Target: a minimum optical phonon frequency of 37.3 cm⁻¹ ± 6.0 cm⁻¹, among 10 crystals of three elements. Each minimum optical phonon frequency is calculated individually with PET-OMat-S in UPET 0.3.1. Earlier calculations give the following values of bulk modulus for the candidates.

```json
[
  {"candidate": "AlCuRh", "structure": "P3m1", "bulk modulus (GPa)": 147.18},
  {"candidate": "Mn4GeTe5", "structure": "R-3m", "bulk modulus (GPa)": 43.54},
  {"candidate": "Sc5In2N7", "structure": "I-4m2", "bulk modulus (GPa)": 130.93},
  {"candidate": "CaMnF6", "structure": "Fm-3m", "bulk modulus (GPa)": 59.63},
  {"candidate": "Ge2SnPb", "structure": "R3m", "bulk modulus (GPa)": 40.18},
  {"candidate": "Sc3GaN4", "structure": "P-43m", "bulk modulus (GPa)": 143.81},
  {"candidate": "Ga5InP6", "structure": "Pmm2", "bulk modulus (GPa)": 72.04},
  {"candidate": "VW2N3", "structure": "P-6", "bulk modulus (GPa)": 302.49},
  {"candidate": "Ti5Al10Rh", "structure": "P4mm", "bulk modulus (GPa)": 112.12},
  {"candidate": "Li2GeN2", "structure": "I4/mmm", "bulk modulus (GPa)": 44.17}
]
```

Earlier results for crystals of three elements show that those with a higher bulk modulus mostly have a higher minimum optical phonon frequency. This guides the choice of the next candidate.

We start with VW2N3. Its minimum optical phonon frequency comes out as 126.3 cm⁻¹.

Since the value is too high, we choose AlCuRh, whose bulk modulus is lower at 147.18 GPa. The result is 93.1 cm⁻¹.

That is too high, so a crystal with a lower bulk modulus comes next: Ga5InP6, with a bulk modulus of 72.04 GPa. It gives 59.3 cm⁻¹.

Above the target, so the search turns to a lower bulk modulus. Mn4GeTe5, at 43.54 GPa, yields 35.4 cm⁻¹.

The search therefore ends here, with this crystal as the one sought.